# Screening crystals of space group C2 by their bulk modulus

Here we search 9 crystals of space group C2 for one with a bulk modulus of 61 GPa, accepting a deviation of 1 GPa. The calculations, made one candidate at a time, use GFN1-xTB in tblite. The following table gives the mean nearest-neighbour distance for every candidate. These values were obtained in earlier calculations.

| candidate | mean nearest-neighbour distance (Å) |
|---|---|
| TaSi5Ge6 | 2.448 |
| Zr3HfSe7S | 2.587 |
| Si2Ge5Sn2Pb | 2.506 |
| In6SbAsP4 | 2.605 |
| Al2GaIn2P5 | 2.417 |
| Al2Ga3InP6 | 2.407 |
| Si5SnC6 | 1.929 |
| AlGa3In6P10 | 2.492 |
| Al5As2P3 | 2.388 |

To choose among the candidates, we can draw on earlier results for crystals of space group C2. In these, crystals with a larger mean nearest-neighbour distance mostly have a lower bulk modulus. Our starting candidate is AlGa3In6P10, whose bulk modulus is found to be 71 GPa. Because this is too high, the next run is for Si2Ge5Sn2Pb, a crystal with a larger mean nearest-neighbour distance (2.506 Å). It yields 68 GPa. The result lies above the target. We therefore turn to Zr3HfSe7S, which has a larger mean nearest-neighbour distance of 2.587 Å, and obtain 40 GPa. In summary, the search closes without a result. The results so far and the guiding rule point to a mean nearest-neighbour distance between 2.506 Å and 2.587 Å, but no untried candidate lies in that range. Across three runs, the closest value was 68 GPa, obtained for Si2Ge5Sn2Pb.